**Looking through crystals of three elements for a given elastic constant C13**

Among 10 crystals of three elements, I searched for one with an elastic constant C13 of 5.1 GPa, within 0.9 GPa. The calculations used r2SCAN+D4 in VASP, one candidate per run.

Each candidate's mean nearest-neighbour distance is known from earlier calculations, as follows:

```
candidate	mean nearest-neighbour distance (Å)
In2AsP (R-3m)	2.765
MgHgSe2 (P3m1)	2.598
K4SeS (R-3m)	3.221
KCdSb (P4/nmm)	3.167
Mg4Te3Se (P3m1)	2.697
CdH2O2 (P-3m1)	1.237
K2IBr (P4/mmm)	3.538
GaAlSb2 (P3m1)	2.654
GaAlAs2 (P3m1)	2.445
MgHgTe2 (P3m1)	2.802
```

Among crystals of three elements, a larger mean nearest-neighbour distance mostly goes with a lower elastic constant C13. That is what earlier results show. It guided my choice here. I started with Mg4Te3Se, which gives 28.5 GPa. The value is too high. Next came K2IBr, with a larger mean nearest-neighbour distance of 3.538 Å. That gives 4.8 GPa. So this is the crystal that meets 5.1 GPa.